Target: a transverse speed of sound of 5.55 km/s for TiC (rock salt), within 0.07 km/s. The share of Ti replaced by Nb is varied. Runs use PET-OMAD-S in UPET. Runs are available only at 0, 25, 50, 75 and 100 %.

Run 1 at 50 % gives 4.94 km/s. This is below the target. To find the direction, a second run is made at 75 %. It gives 4.58 km/s. By a straight line through the last two results, the target lies near 8 %. So the next run is at 0 %. It gives 5.59 km/s. That is close enough to 5.55 km/s. Search done after three runs.